The longitudinal speed of sound of Na2S (antifluorite) depends on the share of S replaced by Se. Which share of S replaced by Se gives 4.61 km/s, within 0.07 km/s? PBEsol calculations in VASP are used to find out. Runs are available only at 0, 25, 50, 75 and 100 %.

The first run is at 75 %. It gives 4.39 km/s. The result is too low. One point does not give a direction. So the next run is at 25 %, giving 4.98 km/s. A straight line through the last two runs reaches the target at about 56 %. The nearest setting available is 50 %. It gives 4.66 km/s. That is close enough to 4.61 km/s. Search done after three runs.